We sought the crystal among 8 crystals of space group P6_3mc whose density is 5.177 g/cm³, within 0.100 g/cm³. The density was calculated for one candidate at a time with rev-vdW-DF2 in VASP. The candidates and their known mean atomic mass are listed below.

| candidate | mean atomic mass (u) |
|---|---|
| VTe2 | 102 |
| PtS2 | 86 |
| ReTeS | 115 |
| CdPbSeS | 108 |
| TiS2 | 37 |
| HfSiC2 | 58 |
| NbSiC2 | 36 |
| TiTe2 | 101 |

For crystals of space group P6_3mc, earlier results indicate that the density is mostly higher where the mean atomic mass is higher. The choice of candidates follows this trend. The first calculation, for ReTeS, gave 9.266 g/cm³. With the result above the target, we turned to TiS2, whose mean atomic mass of 37 u is lower. It yielded 3.228 g/cm³. A linear estimate from the last two results places the target near a mean atomic mass of 62 u. The closest remaining candidate is HfSiC2 (58 u), which gave 7.295 g/cm³. After three runs, no candidate met the search criterion. The values obtained, together with the selection rule, place the mean atomic mass of the sought crystal between 37 u and 58 u. No remaining untested crystal has a mean atomic mass in that range. The nearest value, 3.228 g/cm³, was obtained for TiS2.